At which thickness of a film with (110) faces does the net spin moment per atom of Fe (bcc) come to 2.325 μB, within 0.010 μB? This is determined here with PBE calculations carried out in VASP. The calculations are possible at the settings 4, 10, 16 and 22 Å and at no others.

As a starting point, a run at 10 Å yields 2.428 μB. This is too high, and a single run does not show which way the setting should move, so a second run is made at 4 Å. It gives 2.648 μB. The direction of the last step was wrong, and so the next setting is taken on the other side. At 22 Å, the calculation gives 2.288 μB. The target lies between the results at 10 Å and 22 Å, so the next run is made at 16 Å, between the two. It gives 2.322 μB. The value now agrees with the target of 2.325 μB within the tolerance, and the search is complete after four runs.